Among 12 crystals of space group Cm, one with a mean nearest-neighbour distance of 1.58 Å, within 0.03 Å, is sought. The mean nearest-neighbour distance is calculated for one candidate at a time at the PBEsol level with the unnamed plane-wave code.

The table below lists the previously known mean atomic mass of each candidate.

| candidate | mean atomic mass (u) |
|---|---|
| AlBN2 | 16.45 |
| Al5NiCu2Ag2 | 53.64 |
| Ge5Sn7 | 99.51 |
| Mn2Fe2Co | 56.10 |
| Na2LiTaSe3S | 62.86 |
| NbV3O8 | 31.14 |
| Si5GeSnC | 42.97 |
| Si5Ge2C5 | 28.81 |
| GdAl2GaO6 | 37.69 |
| Ta3WSi4Ge4 | 94.13 |
| CdAg2PbTeS3 | 94.89 |
| In3Hg5O4 | 117.62 |

In previous results for crystals of space group Cm, the mean atomic mass and the mean nearest-neighbour distance tend to rise together, so a higher mean atomic mass is taken to indicate a larger mean nearest-neighbour distance when candidates are selected. Mn2Fe2Co is calculated first and gives 2.41 Å. A lower mean atomic mass is sought next because the value is too high, and AlBN2, with a mean atomic mass of 16.45 u, gives 1.59 Å. This crystal is therefore the one sought, and the search was ended after two runs.